One of 11 crystals of space group Cmmm is wanted with a bulk modulus of 189 GPa, within 3 GPa. Candidates are calculated one at a time with MACE-MPA-0+D3(BJ), using MACE. The table below gathers the mean nearest-neighbour distance of each candidate, taken from earlier calculations.

```
candidate,mean nearest-neighbour distance (Å)
SiTeO4,1.8609
Sc3TaO7,2.0262
SiGeSn2O8,1.8700
Ba3ZrHf2O9,2.2628
Ba2SrSn3O9,2.2299
Lu3NbO7,2.0779
HfGeO4,1.9408
SiGe2SnO8,1.8659
Sc3AlN4,2.1658
SrCaHf2O6,2.1653
Zr3GeO8,2.0017
```

In earlier calculations on crystals of space group Cmmm, a larger mean nearest-neighbour distance has mostly been accompanied by a lower bulk modulus, which gives the search a sensible direction.

The search starts with HfGeO4, which gives 202 GPa.

That is too high, so the next candidate should have a larger mean nearest-neighbour distance: Zr3GeO8, with 2.0017 Å. It gives 190 GPa.

This is within the tolerance of the target value, so this crystal is the answer.